The search covers 12 crystals that contain lithium, looking for a volume per atom of 15.1 Å³ within 0.7 Å³, and each candidate is calculated individually with r2SCAN in VASP 6.6.1.

The mean atomic mass, known beforehand for all candidates, is given in the table below.

| candidate | mean atomic mass (u) |
|---|---|
| LiAu3 (Cu3Au type) | 149.5 |
| Li2BiSbS4 (P4/mmm) | 59.1 |
| LiGa (Fd-3m) | 38.3 |
| Rb2LiVS4 (Fddd) | 44.6 |
| Li4AlGa3O8 (P1) | 24.5 |
| Li2CO3 (C2/m) | 12.3 |
| Cs2LiLaF6 (Fm-3m) | 52.6 |
| LiGd (CsCl type) | 82.1 |
| Ca2LiReO6 (Fm-3m) | 36.9 |
| Li2SnTe3 (Cm) | 85.9 |
| LiYTeO (P3m1) | 59.9 |
| LiIn3 (Cu3Au type) | 87.8 |

In earlier results for crystals that contain lithium, those with a higher mean atomic mass have mostly had a larger volume per atom as well, and this guides the choice here.

First up is Rb2LiVS4, with a result of 28.2 Å³.

That is too high, so the next candidate should have a mean atomic mass that is lower: Li2CO3, with 12.3 u. It gives 8.8 Å³.

A linear estimate from the last two results points to a mean atomic mass of roughly 22.8 u. The nearest remaining crystal is Li4AlGa3O8 (24.5 u), and its result is 10.6 Å³.

As the result lies below the target, the search continues with LiGa, where the mean atomic mass is higher at 38.3 u, and obtains 14.7 Å³.

Since this meets the target value 15.1 Å³, the search is finished.